Share of S replaced by Te required for a target lattice parameter a in WMoSeS3 (single layer)

Calculations with r2SCAN in VASP were used to find the share of S replaced by Te at which the lattice parameter a of WMoSeS3 (single layer) came to 3.44 Å, to within 0.02 Å. Runs were available for 0, 33.3, 66.7 and 100 %, and only for these.

The run at 0 % came first and yielded 3.22 Å. The first run used a setting at one end of the range and gave a value that was too low. The search therefore moved to the only side left and tried 33.3 %, which gave 3.30 Å. Taking a straight line through the previous two runs, the target lay at about 92 %. 100 % was the nearest setting available and gave 3.50 Å. A linear estimate from the last two runs put the target at about 80 %. The run was made at 66.7 %, the closest setting available, and gave 3.40 Å. Between the neighbouring settings 66.7 % and 100 %, the results bracketed the target of 3.44 Å, yet neither lay within the tolerance. The nearer of the two was 66.7 %, at 3.40 Å. Interpolating in a straight line gave about 80 % for the target.